## Finding the pressure that gives Ta5NbRu6 (C2/m) a set lattice parameter b

At which pressure does the lattice parameter b of Ta5NbRu6 (C2/m) come to 4.261 Å, within 0.002 Å? We find out with PET-OMAD-S in UPET. Our data set gives results at 0, 2, 4 and 6 GPa only.

At 2 GPa the calculation gives 4.273 Å. Our current result is too high. Because pressure usually shortens the lattice parameters, we choose 6 GPa next. That run gives 4.249 Å. The linear estimate from the last two runs is about 4.0 GPa. The nearest setting we can use is 4 GPa. The result is 4.261 Å. We are within the tolerance now, and the search stops after three runs.